# Finding a crystal with a set band gap among crystals of space group I-4

We searched 8 crystals of space group I-4 for a band gap of 3.0 eV within 0.1 eV, running PBE0 in VASP on one candidate at a time. The structures had been relaxed beforehand with PBE. The table gives the mean atomic mass of each candidate, known in advance.

```
candidate   mean atomic mass (u)
HfSi4GeN8                   34.0
Al2CdTe4                    96.7
SrHfTiPbO6                  61.7
In2CdTe4                   121.8
TiSi4GeN8                   24.6
YNbSi2O8                    30.5
ZrHfTi2O8                   41.1
ZrSi4GeN8                   27.7
```

Earlier results for crystals of space group I-4 showed that those with a higher mean atomic mass mostly had a smaller band gap, and this guided the choice.

The search began with In2CdTe4, at 2.2 eV.

This was too low, so the next candidate had a lower mean atomic mass: Al2CdTe4, at 96.7 u. It gave 3.0 eV.

With this result the crystal was identified, and the search was complete.